The question is which of 15 crystals of space group Pm has a mean nearest-neighbour distance of 2.5197 Å, within 0.0300 Å. The mean nearest-neighbour distance is calculated with PBEsol in VASP 6.6.1, one candidate at a time.

The mean atomic mass is already known for every candidate, as listed below.

| candidate | mean atomic mass (u) |
|---|---|
| TaSi5Ge3C3 | 48 |
| Al5InAs6 | 58 |
| ZrNbNi2 | 75 |
| In2Ag2Au3Sb3 | 140 |
| Co2Ni2SiGe3 | 60 |
| LaBrCl2 | 72 |
| ZnGa2SnN4 | 47 |
| MnAl5Co2CuPt | 57 |
| NaLaZn3CdP4 | 59 |
| Co2Ag2SiGe3 | 72 |
| AlIn2AsN4 | 48 |
| AlInPBr | 63 |
| Li3PdPt6 | 130 |
| Zr2Nb2Si3Ge | 66 |
| TaSi3Ge2C2 | 54 |

A rule of thumb from earlier work on crystals of space group Pm: where the mean atomic mass is higher, the mean nearest-neighbour distance is mostly larger. This guides the choice here. I started with MnAl5Co2CuPt, which gives 2.4815 Å. We are below the target, so I chose Co2Ni2SiGe3, which has a higher mean atomic mass (60 u). The calculation gives 2.2996 Å. So Co2Ni2SiGe3 didn't follow the trend. Its result is further off, and the mean atomic mass is evidently not all that counts. To bring the value up, the next candidate needs a higher mean atomic mass. That is ZrNbNi2, with 75 u, which gives 2.5521 Å. Too high. A lower mean atomic mass should help, so LaBrCl2 is next, with a mean atomic mass of 72 u, and it gives 2.9499 Å. With LaBrCl2 the value went the wrong way, which shows that the mean atomic mass is not the only factor. We are above the target, so I chose AlInPBr, which has a lower mean atomic mass (63 u). The calculation gives 2.5091 Å. So this crystal is the one, found after five runs.